# Finding the pressure that gives LaLuMgO4 (I4mm) a target minimum direct gap

At what pressure does the minimum direct gap of LaLuMgO4 (I4mm) come to 2.896 eV, within 0.006 eV? To find out, we ran PBEsol calculations in VASP at several settings. The calculations can only be carried out at 0, 3, 6, 9 and 12 GPa, so the answer has to come from among these settings.

At 0 GPa, the first calculation yields 2.938 eV. Since the extreme setting we began with gave a value that was too high, the search could only proceed in one direction. Running 6 GPa next gave 2.876 eV. Fitting a straight line through the two most recent results gives about 4.1 GPa, and the nearest setting, 3 GPa, yields 2.907 eV. Between the neighbouring settings 3 GPa and 6 GPa the result passes the target of 2.896 eV, yet neither of them lands within the tolerance. The closest we can get is 3 GPa, which gives 2.907 eV. A linear estimate between the two places the target at about 4.1 GPa.